**Tuning the volume per atom of SrMgS2 (R-3m) by strain along [11-20] under uniaxial stress**

A series of PBE calculations in SIESTA was undertaken to establish the strain along [11-20] under uniaxial stress at which the volume per atom of SrMgS2 (R-3m) lies within 0.020 Å³ of 22.655 Å³. It should be noted that results can be obtained only at -1, 0, +1 and +2 %.

The initial run was made at +1 % and produced 22.869 Å³. It is established that stretching a crystal usually gives it more volume. Given that the value so far is too high, the next setting to examine is -1 %, and its result is 22.653 Å³. The search is therefore complete, having required two runs in total. If the runs are interpolated, 22.655 Å³ exactly is expected at approximately -0.98 %.